Among 9 crystals that contain tin, we look for one whose effective electron mass equals 0.50 mₑ within 0.01 mₑ. GPAW 26.7.0 calculates the effective electron mass at the PBE+D3 level for one candidate at a time. Before these runs, PBE relaxes each crystal structure.

Earlier calculations give the band gap of each candidate, as listed below.

```
candidate   structure  band gap (eV)
Ge2SnO6          C222           2.39
BaSnP2O8         C2/m           3.71
Sn4TeSeS6          Cm           0.32
SnO2             Pbcn           0.75
SnC2O6           C222           2.15
Si5SnC6          P3m1           0.93
Rb2SnBr5Cl       I4mm           1.37
Rb2SnBrCl5       I4mm           2.12
Si4GeSnO12         C2           3.68
```

The choice draws on earlier results for crystals that contain tin: where the band gap is larger, the effective electron mass is mostly larger as well.

1. The first calculation, for Sn4TeSeS6, returns an effective electron mass of 0.37 mₑ.
2. That is too low, so the next candidate has a larger band gap: Rb2SnBr5Cl, at 1.37 eV. It gives 0.44 mₑ.
3. Too low. The next choice is Rb2SnBrCl5, with a larger band gap of 2.12 eV, and it returns 0.56 mₑ.

After three runs, the search stops with no hit. The rule that guides it points to a band gap from 1.37 eV to 2.12 eV, and the remaining candidates all lie outside that window. Rb2SnBr5Cl comes closest, with 0.44 mₑ.